Search over biaxial strain in the (0001) plane for a chosen in-plane stress of CaSi2 (R-3m)

This search looks for the biaxial strain in the (0001) plane that brings the in-plane stress of CaSi2 (R-3m) to 3.294 GPa, to within 0.400 GPa, using PBE calculations in VASP. Runs are available only at the following settings: -2.4, -1.2, +1.2 and +2.4 %.

A first calculation at -1.2 % gives -1.981 GPa.

The result is too low, and because more stretching needs more tensile stress, the search moves to +1.2 %. This run gives 1.779 GPa.

Drawing a straight line through the last two results puts the target near +2.2 %. The next run uses +2.4 % and gives 3.383 GPa.

The target of 3.294 GPa is met within the tolerance after three runs.

The following table records every run in the sequence in which it was carried out.

```
strain (%)  in-plane stress (GPa)
-1.2                       -1.981
1.2                         1.779
2.4                         3.383
```